At which strain along [001] under uniaxial stress does the transverse strain of Mn3Fe9Co4 (Pmmm) come to −0.568 %, to within 0.050 %? Calculations with PBE in VASP are used to answer this. Calculations are available only at the following settings: -1.5, -0.75, +0.75 and +1.5 %.

Starting at −0.75 %, the value obtained is 0.275 %. So far the result is too high. It is known that a crystal that is stretched in one direction usually shrinks across it. The search therefore moves to +1.5 %, which yields −0.541 %. The deviation from the target is within the tolerance, and the search stops here.